# Screening of crystals of two elements for a chosen transverse speed of sound

The task was to identify, among 11 crystals of two elements, a crystal with a transverse speed of sound of 3.3 km/s ± 0.1 km/s. I calculated candidates one by one using r2SCAN+SOC in the unnamed code. Earlier calculations provide the volume per atom for all candidates. I list them here.

```
candidate,volume per atom (Å³)
CdSe (wurtzite),28.84
Li7Sn2 (Cmmm),17.70
TaIr3 (Cu3Au type),14.80
CdTe (wurtzite),35.29
CdS (wurtzite),25.38
TiRu (CsCl type),14.42
NbZn2 (cubic Laves),14.72
TiPd3 (Cu3Au type),14.75
LaPd3 (Cu3Au type),18.54
SnTe (rock salt),32.29
MoO3 (ReO3 type),13.60
```

To choose among the candidates, I rely on earlier results for crystals of two elements, which show that those with a larger volume per atom mostly have a lower transverse speed of sound. I began with MoO3, whose transverse speed of sound I calculated as 5.3 km/s. Since the value exceeds the target, I took CdSe, whose volume per atom is larger at 28.84 Å³. The result was 1.6 km/s. To bring the value up, I picked TaIr3, with a smaller volume per atom (14.80 Å³), and got 3.3 km/s. That matches the target of 3.3 km/s within the tolerance, so this is the crystal I was after.